### Selecting a candidate by formation energy from crystals that contain lanthanum

Target: a formation energy of -2.84 eV/atom, within 0.05 eV/atom, among 8 crystals that contain lanthanum. Each candidate is calculated in turn with PBEsol in VASP. Listed below is the mean atomic mass of each candidate, known in advance.

```json
[
  {"candidate": "KLaZrSnO6", "structure": "P-42c", "mean atomic mass (u)": 48.4},
  {"candidate": "LaYCF", "structure": "P3m1", "mean atomic mass (u)": 64.7},
  {"candidate": "SrLaGaO4", "structure": "I4mm", "mean atomic mass (u)": 51.5},
  {"candidate": "LaTiNO2", "structure": "I2_12_12_1", "mean atomic mass (u)": 46.6},
  {"candidate": "LaY3Al4O12", "structure": "Im-3m", "mean atomic mass (u)": 35.3},
  {"candidate": "LaVN2", "structure": "P4/mmm", "mean atomic mass (u)": 54.5},
  {"candidate": "La2Cu2PbO6", "structure": "I4/mmm", "mean atomic mass (u)": 64.4},
  {"candidate": "La2GePbO6", "structure": "P4/mmm", "mean atomic mass (u)": 65.4}
]
```

Within crystals that contain lanthanum, the mean atomic mass and the formation energy have tended to rise together: those with a higher mean atomic mass mostly have a higher formation energy. This informs the choice. A first calculation for La2Cu2PbO6 returns -2.00 eV/atom. That is too high, so a crystal with a lower mean atomic mass is next: LaVN2, with a mean atomic mass of 54.5 u. It gives -0.56 eV/atom. The result for LaVN2 moved away from the target, against the rule of thumb, so mean atomic mass is not all that counts. The search continues. Next, LaY3Al4O12, picked for its lower mean atomic mass of 35.3 u because the last value was too high. It returns -3.37 eV/atom. The value is below target. A higher mean atomic mass should help, so LaTiNO2 (mean atomic mass 46.6 u) was run next and gives -2.85 eV/atom. That matches the target of -2.84 eV/atom, and the search ends after four runs.